Search over the strain along [0001] under uniaxial stress for a desired transverse strain of Si2GeSn (R3m)

This search looks for the strain along [0001] under uniaxial stress that brings the transverse strain of Si2GeSn (R3m) to -0.11 %, with a tolerance of 0.02 %, using PBE calculations run in VASP. The calculations are restricted to the following settings: -1, -0.5, +0.5 and +1 %.

At +1 %, the starting point, the result is -0.19 %. With the value too low, the choice of the next setting follows from the fact that a crystal that is stretched in one direction usually shrinks across it. Accordingly, +0.5 % is tried next, and it yields -0.10 %.

This lies within the tolerance, which completes the search. For reference, interpolation between the runs gives about +0.556 % as the setting for exactly -0.11 %.